## Candidates for a target density of states near the Fermi level among films that contain indium

This memo records a search among 9 films that contain indium for a density of states near the Fermi level of 0.21 states/eV per atom within 0.04 states/eV per atom, calculating one candidate at a time with PBEsol in Quantum ESPRESSO.

Known mean nearest-neighbour distances of the candidates, from earlier calculations, are as follows.

| candidate | crystal structure | film | mean nearest-neighbour distance (Å) |
|---|---|---|---|
| Nb3InN4(10-10) | – | 10 Å, In at the surface | 2.17 |
| Sc2In(11-20) | P6_3/mmc | 7.5 Å | 2.96 |
| Li5In4(0001) | P-3m1 | 8.8 Å | 2.85 |
| Sc3HfIn2(10-10) | – | 9 Å, Hf at the surface | 2.91 |
| InN(110) | rock salt | 8.2 Å | 2.26 |
| In2AsP(11-20) | R-3m | 3.9 Å | 2.56 |
| Li3In2(10-11) | R-3m | 3.9 Å | 2.88 |
| LaInPt(10-10) | P-62m | 13.2 Å | 2.87 |
| LaIn3(111) | Cu3Au type | 8.1 Å | 3.20 |

Among films that contain indium, mean nearest-neighbour distance and density of states near the Fermi level mostly rise together in earlier results: a larger mean nearest-neighbour distance goes with a higher density of states near the Fermi level. The search uses this.

First run: Li5In4(0001), giving 0.28 states/eV per atom. To bring the value down, a crystal with a smaller mean nearest-neighbour distance is taken: In2AsP(11-20), at 2.56 Å. Its result is 0.31 states/eV per atom. Contrary to expectation, the result for In2AsP(11-20) moved away from the target. This shows that the mean nearest-neighbour distance does not account for everything. The search continues from here. Since the value exceeds the target, InN(110) is chosen next for its smaller mean nearest-neighbour distance of 2.26 Å. Result: 0.23 states/eV per atom. This crystal meets the target of 0.21 states/eV per atom within tolerance. The search ends after three runs.